## Films that contain aluminium: screening by ionisation energy

The ionisation energy of 12 films that contain aluminium is calculated one candidate at a time, with PBEsol in VASP, until one comes within 0.07 eV of 5.00 eV. The band gap of each candidate, known from earlier calculations, is listed in the following table.

| candidate | crystal structure | film | band gap (eV) |
|---|---|---|---|
| AlGaAsP(11-20) | P3m1 | 5.9 Å | 0.93 |
| Al3P2N(110) | – | 12 Å, N at the surface | 0.55 |
| AlGaSbP(11-20) | R3m | 8.3 Å | 0.85 |
| Al2AsN(010) | Cm | 8.9 Å | 0.54 |
| AlInP2(11-20) | P3m1 | 6.0 Å | 1.10 |
| AlInAsP(11-20) | R3m | 10.2 Å | 0.86 |
| AlHO2(010) | Pnma | 4.3 Å | 3.86 |
| Li3AlGa2O6(010) | C2/m | 13.0 Å | 2.77 |
| ScAlN2(11-20) | R-3m | 9.1 Å | 0.83 |
| Al2GaInO6(10-10) | P-3m1 | 5.5 Å | 1.71 |
| AlSb(110) | zinc blende | 19.6 Å | 0.55 |
| AlGa2SbP2(11-20) | P3m1 | 4.0 Å | 1.67 |

Earlier results for films that contain aluminium show that a larger band gap mostly goes with a higher ionisation energy. This tendency guided the choice of candidates.

1. The first candidate is AlHO2(010), with a calculated ionisation energy of 8.47 eV.
2. The result lies above the target, so ScAlN2(11-20), whose band gap is smaller at 0.83 eV, is calculated next. It yields 3.78 eV.
3. A linear estimate from the last two results places the target near a band gap of 1.62 eV. The closest remaining candidate is AlGa2SbP2(11-20) (1.67 eV), which gives 5.40 eV.
4. To lower the result, a candidate with a smaller band gap is selected: AlInP2(11-20) (1.10 eV), giving 5.60 eV.
5. For AlInP2(11-20), the value departs from the target against the expected trend. This shows that other factors besides the band gap play a part. The search continues. To lower the result, a candidate with a smaller band gap is selected: AlInAsP(11-20) (0.86 eV), giving 5.25 eV.
6. This result is too high, so a crystal with a smaller band gap is taken next: AlGaSbP(11-20), with 0.85 eV. It gives 5.03 eV.

Its value lies within the tolerance, and it is thus the crystal sought.